## Determination of the biaxial strain in the (001) plane that sets the band gap of SrSnO3 (P4/mbm)

Question: at which biaxial strain in the (001) plane does the band gap of SrSnO3 (P4/mbm) reach 1.38 eV, within 0.02 eV? Calculations with PBE in VASP are used to answer it. The available settings are restricted to -0.8, 0, +0.8 and +1.6 %.

Starting point: -0.8 %, with a result of 1.50 eV.

The first run used the outermost setting and gave a value that is too high. Only settings on one side remain, so the next run uses +0.8 %. It gives 1.26 eV.

By a linear estimate through the last two points, the target lies at about 0.00 %. The next run uses 0 % and yields 1.38 eV.

The value is within the tolerance. The search ends.